**A target formation energy among crystals that contain tantalum**

This brief searches 13 crystals that contain tantalum for a formation energy of -0.545 eV/atom within 0.100 eV/atom. Candidates are calculated one by one with r2SCAN in the unnamed plane-wave code. Listed below is the mean atomic mass of each candidate, known beforehand.

```
candidate   structure  mean atomic mass (u)
Ta5Mo3N8         Amm2                 81.54
Ta2WMo        Heusler                160.42
ZrTaW2Si8        C222                 72.04
Ta3Sb2           R-3m                157.27
Ta3In          P4/mmm                164.42
Ta6Si2B         P-62m                128.08
Ta2Si3Ge         Amm2                 86.46
TaNbSi4          F222                 64.37
TaPd             R-3m                143.69
TaMoCS           P3m1                 80.24
TaWMo4           Cmme                124.77
LaTaO4         Pmn2_1                 63.98
CsLiTaNbO6        R3m                 50.97
```

The choice is guided by earlier results for crystals that contain tantalum: where the mean atomic mass is higher, the formation energy is mostly higher too.

Candidate one is LaTaO4: -3.269 eV/atom.

Below target. Next is Ta3In, whose mean atomic mass is higher, at 164.42 u. It returns 0.004 eV/atom.

Drawing a straight line through the last two points gives a mean atomic mass of roughly 147.57 u. Nearest among the rest is TaPd (143.69 u), yielding -0.107 eV/atom.

The straight line through the two latest results meets the target at a mean atomic mass near 61.89 u. The next candidate, TaNbSi4 (64.37 u), returns -0.470 eV/atom.

Close enough to -0.545 eV/atom, so this crystal is the one looked for.